Among 13 crystals that contain zirconium, I looked for one with a volume per atom of 27.00 Å³, within 0.50 Å³. I calculated the volume per atom with r2SCAN in the unnamed plane-wave code, one candidate at a time. The table below gives the known mean atomic mass of every candidate.

```
candidate	mean atomic mass (u)
ZrP3 (I4/mmm)	46
ZrSb3 (Cu3Au type)	114
ZrB (P6_3/mmc)	51
KSrZrSbO6 (F-43m)	44
ZrSe2 (CdI2 type)	83
ZrB2 (Fmmm)	38
ZrC (Pm)	52
Zr3O (P6_3/mmc)	72
ZrSiO4 (I4_1/amd)	31
Zr2B3 (P-3m1)	43
Zr3S2 (R32)	68
Zr2O (rutile)	66
ZrGe (Pnma)	82
```

The choice of candidates follows earlier results for crystals that contain zirconium: there, those whose mean atomic mass is higher mostly have a volume per atom that is larger as well.

I started with ZrP3, whose volume per atom came out as 16.29 Å³. That is too low, so I moved to a crystal with a higher mean atomic mass: ZrSe2, at 83 u. It gave 26.81 Å³. With this result within the tolerance, the search is over after two runs, and this is the crystal I was after.